### Candidates among crystals that contain gallium for a set mean nearest-neighbour distance

Which of 8 crystals that contain gallium has a mean nearest-neighbour distance of 2.0240 Å, within 0.0300 Å? The mean nearest-neighbour distance is calculated for one candidate at a time with rMS-RPBEl in VASP 6.6.1. The table lists the known mean atomic mass of every candidate.

```
candidate          mean atomic mass (u)
Ga2AsP (P-4m2)                    61.34
Ga3InBBi5 (R3m)                  137.97
Ga3InBSb5 (R3m)                   94.36
GaAgO2 (R-3m)                     52.40
Ga2BiAs (P-4m2)                  105.84
GaN (zinc blende)                 41.87
GaBN2 (P3m1)                      27.14
GaIrO4 (I4_1md)                   54.32
```

Earlier results for crystals that contain gallium show that those with a higher mean atomic mass mostly have a larger mean nearest-neighbour distance. This guides the choice.

1. We begin with Ga2AsP. Its mean nearest-neighbour distance comes out as 2.4120 Å.
2. This is too high, so the next candidate has a lower mean atomic mass: GaBN2, at 27.14 u. It gives 1.6616 Å.
3. By a linear estimate, the target corresponds to a mean atomic mass of about 43.66 u. The next candidate is GaN, nearest at 41.87 u, which gives 1.9552 Å.
4. Drawing a straight line through the last two points gives a mean atomic mass of about 45.32 u for the target. GaAgO2, with 52.40 u, is the nearest remaining candidate and gives 2.0413 Å.

That matches the target of 2.0240 Å, and the search among the crystals stops here.